The question here is at which biaxial strain in the (010) plane the density of WMoN2 (Pmc2_1) reaches 12.755 g/cm³, to within 0.020 g/cm³. We answer it with PET-MAD-S 1.6 calculations in UPET. We can run calculations at -2.4, -1.6, -0.8 and 0 % and at no other settings.

Starting at 0 %, the result is 12.641 g/cm³. The value so far is too low. Since stretching a crystal usually lowers its density, the next run moves to -0.8 %, which gives 12.752 g/cm³. The run at -0.8 % gives 12.752 g/cm³, which meets the target, so the search ends here after two runs.